# Pressure required for a given lattice parameter c of SrLi4TeC (R3m)

The target is a lattice parameter c of 23.07 Å for SrLi4TeC (R3m), to within 0.08 Å. The setting varied is pressure, and each run uses PBE in VASP. Runs exist for 0, 3, 6 and 9 GPa only.

Starting at 0 GPa yields 24.29 Å.

At this point the value is too high. From physics, pressure usually shortens the lattice parameters, so 6 GPa comes next, with a result of 23.06 Å. With that, the result lies within the tolerance, and the search stops after two runs.